Using r2SCAN+D3(BJ) in the unnamed code, we look for the pressure at which the band gap of Na4SiGeO6 (Cm) comes to 3.923 eV, with a tolerance of 0.040 eV. The calculations use crystal structures that we relax beforehand with PBE. Our runs are limited to the settings 0, 3, 6 and 9 GPa.

At 0 GPa, our first run yields 3.808 eV. I start at one end of the range, and the result falls short. This leaves settings on one side only. With 3 GPa, the value becomes 3.997 eV. The search ends here without a setting that works. Between 0 GPa and 3 GPa the result crosses 3.923 eV, but both values fall outside the tolerance. Of the two, 3 GPa comes closest with 3.997 eV. A straight line between them hits the target at roughly 1.8 GPa.